I wanted to find, among 15 niobium-doped crystals that contain oxygen, one with a change in volume per atom of -0.9 % give or take 0.1 %. Each candidate was calculated in turn with PBE in Quantum ESPRESSO. Here is the distance to the site's neighbours for each candidate, taken from earlier calculations:

```
candidate  crystal structure                      defect  mean distance to neighbours (Å)
SrTiO3      cubic perovskite  Nb-doped, cell of 40 atoms                             1.98
HfWO5                   Pmma  Nb-doped, cell of 28 atoms                             1.98
BaTiO3                   R3m  Nb-doped, cell of 35 atoms                             2.02
TiVO4                   Cmmm  Nb-doped, cell of 24 atoms                             2.00
Zr4H7O                 P-43m  Nb-doped, cell of 24 atoms                             2.04
WMoO6                 P4/mmm  Nb-doped, cell of 32 atoms                             1.97
Zr2HfSiO8               Cmmm  Nb-doped, cell of 48 atoms                             2.08
W3MoO12                 Pmm2  Nb-doped, cell of 32 atoms                             1.94
TaNO                  P2_1/c  Nb-doped, cell of 24 atoms                             2.11
Li2HfWO6                  R3  Nb-doped, cell of 40 atoms                             2.02
WO3                   P4/nmm  Nb-doped, cell of 32 atoms                             1.94
HfGeO4                I4_1/a  Nb-doped, cell of 24 atoms                             2.19
ZrTi3O8                 C222  Nb-doped, cell of 36 atoms                             1.99
MnO2                  P4_2nm  Nb-doped, cell of 36 atoms                             1.97
Zr3HfO8                I-42m  Nb-doped, cell of 24 atoms                             2.01
```

In earlier results for niobium-doped crystals that contain oxygen, the ones with a larger distance to the site's neighbours mostly had a smaller change in volume per atom, which is what I used here.

The first candidate is Nb-doped HfWO5, and its change in volume per atom comes out as 1.4 %.

This is too high, so a crystal with a larger distance to the site's neighbours is next: Nb-doped TaNO, with 2.11 Å. It gives 0.0 %.

The straight line through the last two points hits the target around a distance to the site's neighbours of 2.19 Å. Nb-doped HfGeO4 is closest among the rest, with 2.19 Å, and gives -0.9 %.

That matches -0.9 %, so this is the crystal I was after, found in three runs.